## Maximum zone-centre phonon frequency without LO shift of ScAl2GaN4 (Cm) as a function of biaxial strain in the (010) plane

We want the biaxial strain in the (010) plane at which ScAl2GaN4 (Cm) has a maximum zone-centre phonon frequency without LO shift of 672.0 cm⁻¹, with a tolerance of 1.0 cm⁻¹. Each run is a PBE calculation in VASP 6.6.1. For this question, the set of allowed settings is fixed: 0, +0.8, +1.6 and +2.4 %.

We start at 0 %. The result is 694.6 cm⁻¹. The result of the first run, made at the edge of the range of settings, was above the target. This leaves settings on one side only. Of these, +0.8 % is run next, with the result 687.6 cm⁻¹. The linear estimate from the last two runs is about +2.58 %. At +2.4 %, the nearest available setting, the result is 672.1 cm⁻¹. The value is close enough to the target of 672.0 cm⁻¹, so no further run is needed.